**Setting the density of CaMg3Se4 (Cm) with the pressure: a worked example**

The target is a density of 3.58 g/cm³ for CaMg3Se4 (Cm). A deviation of up to 0.02 g/cm³ is acceptable. We change the pressure and calculate with TM in VASP. Keep in mind that only a few settings are available. They are 0, 1, 2 and 3 GPa.

At 1 GPa, the first calculation yields 3.50 g/cm³. The current value is too low. Here the physics helps, since pressure raises the density. The next setting is therefore 2 GPa. It gives 3.57 g/cm³. This value lies within the tolerance. The search ends after two runs.